# Which of the crystals of two elements has the wanted bulk modulus

The task is to find which of 8 crystals of two elements has a bulk modulus of 72.47 GPa, within 5.00 GPa. We calculate the bulk modulus for one candidate at a time with LDA in CP2K.

From earlier calculations we already know the mean nearest-neighbour distance of every candidate. The values are collected here:

```
candidate	structure	mean nearest-neighbour distance (Å)
ZrSe2	Pa-3	2.674
LaB6	Pm-3m	1.839
GeSe2	CdI2 type	2.545
SiSn	wurtzite	2.557
Si3Ge5	P-43m	2.381
YPb3	Cu3Au type	3.344
CuO	I4/mmm	2.068
InP	wurtzite	2.527
```

Among crystals of two elements, a larger mean nearest-neighbour distance mostly goes with a lower bulk modulus, according to earlier results. That helps us decide which candidate to try.

First we calculate GeSe2 and get 37.16 GPa.

To bring the result up, we choose Si3Ge5, whose mean nearest-neighbour distance of 2.381 Å is smaller. Its result is 82.56 GPa.

The last two results give a linear estimate of about 2.417 Å for the mean nearest-neighbour distance. Of the crystals still left, InP is closest at 2.527 Å. Its result is 70.58 GPa.

Its value is close enough to 72.47 GPa, which makes it the crystal we wanted. The search took three runs.